The question here is at which thickness of a film with (11-20) faces the work function of TaN (WC type) comes within 0.01 eV of 4.21 eV. I answered it with PBEsol calculations in VASP. Only the settings 4.4, 7.3, 10.2 and 13.2 Å are open to calculation here.

The first run, at 10.2 Å, gives 4.49 eV. The value is too high. With a single run the direction is not yet clear, so I tried 4.4 Å next, which gives 4.21 eV. That result lies close enough to the target of 4.21 eV, and the search stops after two runs.